The question addressed is which of 11 gallium-doped crystals that contain carbon has a substitution energy of 2.4 eV, within 0.1 eV. The substitution energy is calculated one candidate at a time with r2SCAN in the unnamed plane-wave code.

Earlier calculations provide the change in volume per atom of every candidate, as shown below.

| candidate | crystal structure | defect | change in volume (%) |
|---|---|---|---|
| Al6C3N2 | R-3m | Ga-doped, cell of 44 atoms | 0.2 |
| AgBC4N4 | P-43m | Ga-doped, cell of 40 atoms | 5.4 |
| SiGe6C | P3m1 | Ga-doped, cell of 32 atoms | -0.3 |
| Si3Ge3Sn2C2 | Cm | Ga-doped, cell of 30 atoms | -2.0 |
| TaSiC2 | P3m1 | Ga-doped, cell of 48 atoms | 0.7 |
| Ti3AlC | Pm-3m | Ga-doped, cell of 40 atoms | -0.2 |
| GeSn6C5 | P3m1 | Ga-doped, cell of 36 atoms | -1.6 |
| Sc6In2CN | Fm-3m | Ga-doped, cell of 40 atoms | -0.7 |
| WSiC2 | P3m1 | Ga-doped, cell of 48 atoms | 0.9 |
| TiV3Al2C2 | P3m1 | Ga-doped, cell of 32 atoms | -0.1 |
| Cs2PdC2 | P-3m1 | Ga-doped, cell of 30 atoms | 4.3 |

For gallium-doped crystals that contain carbon, it is known from earlier results that a larger change in volume per atom mostly goes with a higher substitution energy. Candidates are chosen with this in mind.

A first calculation was made for Ga-doped TiV3Al2C2, giving 0.0 eV. Since the result was too low, Ga-doped Cs2PdC2 was chosen next for its larger change in volume per atom of 4.3 %. A value of 2.8 eV was obtained. That is too high, so the next candidate should have a smaller change in volume per atom: Ga-doped WSiC2, with a change in volume per atom of 0.9 %. It gives 1.0 eV. The search has been concluded without a match. On the basis of the results obtained so far and the rule used to guide the search, the wanted crystal is expected to have a change in volume per atom between 0.9 % and 4.3 %, but none of the untried candidates falls in that range. The closest result, 2.8 eV, was obtained for Ga-doped Cs2PdC2.